The aim is to find, among 11 crystals of space group P4/mmm, a crystal whose Debye temperature is 96 K within 9 K. We calculate one candidate after another, using PBEsol in the unnamed code. For each candidate, the volume per atom is available from previous calculations and is listed below.

```
candidate  volume per atom (Å³)
TiAl2Co                   13.48
HfTiCO                    10.75
AlCu2Mo                   12.94
Ba2TaInO6                 14.24
Ti2GaMo                   15.34
Al5RuW2                   14.70
Nb5Mo3                    16.59
Zr2TiTaN4                 10.88
In6Rh                     23.37
Al5CuRuW                  14.02
Ti5Cu3                    14.60
```

Previous results for crystals of space group P4/mmm point to a simple trend, in which those with a larger volume per atom mostly have a lower Debye temperature. The choice of candidates follows this trend. Our first choice is Zr2TiTaN4. Its Debye temperature is 651 K. Too high, so we move to a larger volume per atom and try In6Rh (23.37 Å³). Its result is 96 K. With this result inside the tolerance, the search has found its crystal after two runs.